### Target volume per atom within crystals that contain strontium

Task: among 12 crystals that contain strontium, find one with a volume per atom of 49.3 Å³ to within 1.0 Å³. Candidates are calculated one after another with PBEsol in VASP.

Here is the mean atomic mass for every candidate, known before the search:

\begin{tabular}{lrr}
\hline
candidate & structure & mean atomic mass (u) \\
\hline
SrEuMgWO6 & F-43m & 54.4 \\
SrNi2As2 & I4/mmm & 71.0 \\
SrB6 & Pm-3m & 21.8 \\
SrSiH6 & Fm-3m & 15.2 \\
Sr2C & antifluorite & 62.4 \\
BaSr3Ti4O12 & Im-3m & 39.2 \\
Sr2OsH6 & Fm-3m & 41.3 \\
SrO & NiAs type & 51.8 \\
SrPd3Se4 & P-43m & 90.3 \\
SrTlI3 & cubic perovskite & 134.5 \\
BaSrTi2O6 & P-1 & 41.7 \\
Sr3Ca & Cu3Au type & 75.7 \\
\hline
\end{tabular}

The choice is guided by earlier results for crystals that contain strontium, where a higher mean atomic mass mostly came with a larger volume per atom.

1. The first run is SrPd3Se4, giving 21.4 Å³.
2. That falls short. Trying a higher mean atomic mass with SrTlI3 (134.5 u) gives 49.3 Å³.

That matches 49.3 Å³ within the tolerance, so this is our crystal.